Among 15 crystals that contain strontium, one is to be found whose maximum zone-centre phonon frequency without LO shift equals 505 cm⁻¹ within a tolerance of 20 cm⁻¹. The candidates are calculated one after another, with MACE-MPA-0 in MACE.

For each candidate, the volume per atom has been calculated previously. These values are collected in the table.

```
candidate   structure  volume per atom (Å³)
SrMgTi2O6       Fm-3m                  11.8
SrLaScO4         I4mm                  14.8
SrLi4Se2I2     P4/mmm                  29.0
K2SrSb2O7      I4/mmm                  15.0
SrSi2PbO6      P4/mmm                  10.3
SrZrCO           P3m1                  19.0
SrHgPCl          Pmm2                  30.2
SrAlGe          P-6m2                  25.6
Sr4N2O         I4/mmm                  21.8
SrSc2NbO6         R32                  13.1
SrPbO3         I4/mcm                  15.3
SrMnCoAs2       I-4m2                  18.9
SrScGaO4         I4mm                  12.7
BaSrBi4O12       P2/m                  17.7
SrHgPBr          Pmm2                  32.3
```

For crystals that contain strontium, earlier results indicate that the maximum zone-centre phonon frequency without LO shift is mostly lower where the volume per atom is larger. This trend is used in choosing the next candidate. A first calculation is made for SrHgPBr, giving 320 cm⁻¹. Since the result falls short of the target, the next candidate should have a smaller volume per atom. SrAlGe is chosen (25.6 Å³), and 306 cm⁻¹ is obtained. The result for SrAlGe has moved away from the target, contrary to the rule of thumb, so the volume per atom is evidently not all that matters. The search is nevertheless continued. A value below the target calls for a crystal with a smaller volume per atom. The choice falls on BaSrBi4O12 (17.7 Å³), which yields 580 cm⁻¹. Drawing a straight line through the two most recent results places the target near a volume per atom of 19.9 Å³. The candidate closest to this is SrZrCO (19.0 Å³), which yields 494 cm⁻¹. This crystal meets the target within the tolerance, and no further candidates are examined after four runs.